### Screening crystals of two elements by minimum optical phonon frequency

The task is to find, among 12 crystals of two elements, a crystal whose minimum optical phonon frequency is 102 cm⁻¹ to within 8 cm⁻¹. I run PBE calculations in GPAW for one candidate after another.

Earlier calculations give the volume per atom of each candidate, listed in the table below.

```
candidate     structure  volume per atom (Å³)
Ti3Sn        Cu3Au type                  18.0
RuSi              P2_13                  13.3
Si7Sn             P-43m                  22.1
CeO2           fluorite                  13.6
Li3Mg             Fm-3m                  20.3
Si7Ge3              R3m                  21.4
SiGe3             P-6m2                  23.0
Mg2Pb      antifluorite                  27.4
NbP             WC type                  16.0
IrO2             rutile                  10.8
LaAl2       cubic Laves                  22.6
GaAs           wurtzite                  24.0
```

Earlier results on crystals of two elements link a larger volume per atom to a lower minimum optical phonon frequency in most cases, and I rely on that when picking candidates. First I calculate SiGe3, which gives 50 cm⁻¹. To bring the value up, I go to a crystal with a smaller volume per atom: Li3Mg (20.3 Å³). It gives 217 cm⁻¹. A linear estimate based on the last two results points to a volume per atom of about 22.2 Å³. With 22.1 Å³, Si7Sn is the closest candidate left. It gives 97 cm⁻¹. So this is the crystal the search was after, and I stop here.